# Finding the biaxial strain in the (10-10) plane that gives LaGaIn (P-6m2) a chosen in-plane stress

Using PET-OMat-S in UPET, we look for the biaxial strain in the (10-10) plane that gives LaGaIn (P-6m2) an in-plane stress of 1.46 GPa, within 0.10 GPa. For this question the available settings are -1.5, -0.75, +0.75 and +1.5 %, and the answer must be drawn from among them.

The search starts at -1.5 %, where the calculation gives -1.54 GPa. The value so far is too low. Since more stretching needs more tensile stress, the next setting lies on the side that corrects this, and it is -0.75 %. It gives -0.77 GPa.

A straight line through the last two points meets the target at about +1.42 %. The nearest available setting, +1.5 %, yields 1.43 GPa. This lies within the tolerance of the target, so the search ends after three runs.